Determination of the pressure at which InTe (rock salt) attains a prescribed lattice parameter a

Calculations with r2SCAN, performed with GPAW, are used to establish at which pressure the lattice parameter a of InTe (rock salt) comes to 6.1932 Å within 0.0040 Å. The settings open to calculation are restricted to 0, 0.5, 1 and 2 GPa.

At 0 GPa, the first run yields 6.2124 Å. Because the current result is too high and pressure usually shortens the lattice parameters, the search proceeds to 0.5 GPa. The value found there is 6.1907 Å. At 0.5 GPa, a value of 6.1907 Å is obtained, which meets the target. In all, two runs were required.